I want the pressure that brings the effective electron mass of AlB3N4 (P-6m2) to 0.456 mₑ, within 0.010 mₑ, and I find it through LDA calculations in Quantum ESPRESSO. Calculations can be run at 0, 2, 4 and 6 GPa, but not at values in between or beyond these.

The run at 0 GPa comes first and gives 0.648 mₑ.

Because the first run, at the end of the range, gave a value that was too high, I could only move in one direction. I chose 2 GPa and obtained 0.529 mₑ.

A linear estimate from the last two runs puts the target near 3.2 GPa, so I run at 4 GPa, the closest setting available. It gives 0.461 mₑ.

The value is within the tolerance, which completes the search in three runs.